A screen of crystals of space group P2/m for a chosen maximum zone-centre phonon frequency without LO shift

To find a crystal among 12 crystals of space group P2/m with a maximum zone-centre phonon frequency without LO shift of 191.36 cm⁻¹ to within 20.00 cm⁻¹, sequential SevenNet-l3i5 calculations were carried out in SevenNet 0.13.0. Earlier calculations had provided the volume per atom for every candidate, as summarised in the following table.

```
candidate	volume per atom (Å³)
MnCoNi2	11.1
LuYF6	14.5
HfTiTa2N4	10.8
Hf2TiTaO8	12.1
Ni2CuAuSn4	19.4
ZnHgPb6S8	27.4
Hf2TiNbO8	12.1
CoNi2IrSi8	13.7
YSc4GaN6	11.8
ZrCrAgTe4	28.5
LaLuF6	15.9
Hf2TiMoO8	12.1
```

For crystals of space group P2/m, earlier results indicated that the maximum zone-centre phonon frequency without LO shift was mostly lower when the volume per atom was larger. The choice of candidates followed this trend.

We began with MnCoNi2, which gave 328.78 cm⁻¹.

The result exceeded the target, so a candidate with a larger volume per atom was calculated next. For LaLuF6, with 15.9 Å³, the result was 447.66 cm⁻¹.

With LaLuF6, the result moved in the wrong direction, which indicated that the volume per atom was not all that counted. Further candidates were calculated. Since the value exceeded the target, the next candidate was chosen with a larger volume per atom. The calculation for ZnHgPb6S8 (27.4 Å³) yielded 411.97 cm⁻¹.

This result was too high, so a crystal with a larger volume per atom was taken next: ZrCrAgTe4, with 28.5 Å³, gave 204.16 cm⁻¹.

The result met the target of 191.36 cm⁻¹ within the tolerance, and this crystal was taken as the one sought.